At which strain along [110] under uniaxial stress does the uniaxial stress of TiAl3 (I4/mmm) reach -6.090 GPa, within 0.500 GPa? We answer this with PBEsol calculations in the unnamed plane-wave code. Only the settings -2, -1, +1 and +2 % are available for runs.

At +1 %, the first calculation yields 2.594 GPa. The value so far is too high. Since more stretching needs more tensile stress, the next run uses -1 %. It gives -2.825 GPa. The linear estimate from the last two runs is about -2.2 %. We use the closest setting, -2 %, and get -5.907 GPa. The value is close enough to the target, so the search ends after three runs.